**Locating a desired maximum zone-centre phonon frequency without LO shift among crystals that contain aluminium**

This search covered 10 crystals that contain aluminium and sought a maximum zone-centre phonon frequency without LO shift of 746.87 cm⁻¹, within 20.00 cm⁻¹. Each candidate was calculated individually with SevenNet-l3i5 using SevenNet.

Values of the volume per atom from earlier calculations were available for all candidates and are given below.

| candidate | structure | volume per atom (Å³) |
|---|---|---|
| SrAl2SnO6 | I-42m | 10.6 |
| Al7Co4Pt | Pmmm | 15.1 |
| AlCoCu2 | Cmmm | 12.2 |
| ScAlN2O8 | C2 | 11.6 |
| BaZrAl2S6 | I-42m | 20.4 |
| AlMo3 | Immm | 15.6 |
| AlCuPbAs2 | Pmmm | 26.2 |
| NbAlO4 | I-4m2 | 11.9 |
| LaNb2AlO8 | C2 | 12.0 |
| Al5Ru | I4/mcm | 16.8 |

Earlier results for crystals that contain aluminium showed that those with a larger volume per atom mostly had a lower maximum zone-centre phonon frequency without LO shift. This trend guided the choice of candidates. The calculation for Al7Co4Pt, the first candidate, yielded 420.06 cm⁻¹. As the result was too low, SrAl2SnO6 followed, with a smaller volume per atom of 10.6 Å³. It gave 740.02 cm⁻¹. This value fell within the tolerance, so the crystal was accepted and the search was concluded.